**Thickness of a film with (11-20) faces required for a given surface energy of TiS (WC type)**

Question: at which thickness of a film with (11-20) faces does the surface energy of TiS (WC type) reach 1.59 J/m², within 0.01 J/m²? Calculations with PBE in GPAW 26.7.0 are used to answer it. Only the settings 4.9, 6.5, 8.2 and 9.8 Å are accessible to the calculations.

Starting point: 9.8 Å, with a result of 1.65 J/m². Because the starting setting lies at the edge of the range and its result is too high, the remaining settings all lie on one side. Of these, 8.2 Å is run next and yields 1.63 J/m².

Continuing in the same direction, the next run is at 4.9 Å. It gives 1.47 J/m². The target lies between the results at 4.9 Å and 8.2 Å, so the next run is at 6.5 Å, between them. It gives 1.59 J/m². This meets the target of 1.59 J/m² within the tolerance, and the search is complete after four runs.